We search for the strain along [001] under uniaxial stress that brings the uniaxial stress of Nb6CoCu (Pm-3) to -1.4 GPa ± 0.3 GPa, using SevenNet-l3i5 in SevenNet 0.13.0. Only -1.6, -0.8, +0.8 and +1.6 % can be used as settings for the runs.

A first calculation at -1.6 % returns -2.9 GPa. The search moves to +0.8 %, because the value is too low and more stretching needs more tensile stress. The result there is 1.3 GPa. A straight line through the last two runs reaches the target at about -0.74 %. The nearest available setting is -0.8 %, which gives -1.4 GPa. The tolerance is met, and the search concludes.